Which of the crystals that contain manganese has the wanted volume per atom

PBE calculations in GPAW are run one candidate at a time to find which of 14 crystals that contain manganese has a volume per atom of 14.099 Å³, within 0.300 Å³. Below, the known mean atomic mass is given for each candidate.

```
candidate           structure  mean atomic mass (u)
TaMnP                  P4/nmm                    89
MnPdGe                  P-62m                    78
CaMn2Sb2                P-3m1                    79
HfVMn                    Imma                    95
Sr2MnO4                I4/mmm                    42
NbMnAs2                 P-3m1                    74
Mn2TeS                  P-6m2                    67
Mn3Cu2AuSn2                Pm                    91
Mn4SbAs3                P-6m2                    71
MnAlCoCu                 P4mm                    51
LaMnO3       cubic perovskite                    48
MnGeO3                    R3c                    35
Ba2MnSnO6               P-3m1                    54
Mn3Zn4Cu                Im-3m                    61
```

Among crystals that contain manganese, a higher mean atomic mass has mostly gone with a larger volume per atom in earlier results. The search uses this as a guide. MnGeO3 is the first candidate. Its volume per atom is 10.383 Å³. Since the result is too low, Ba2MnSnO6 is chosen for its higher mean atomic mass (54 u). It gives 15.798 Å³. A straight line through the last two results puts the target at a mean atomic mass of about 48 u. Of those left, LaMnO3 comes nearest (48 u), and it gives 11.981 Å³. Drawing a straight line through the last two results points to a mean atomic mass of about 51 u. MnAlCoCu, with 51 u, is nearest among those left and gives 12.614 Å³. After four runs, no crystal matching the target of 14.099 Å³ was found. The results and the search rule place the required mean atomic mass between 51 u and 54 u. No remaining candidate lies in this interval. Closest so far: MnAlCoCu, with 12.614 Å³.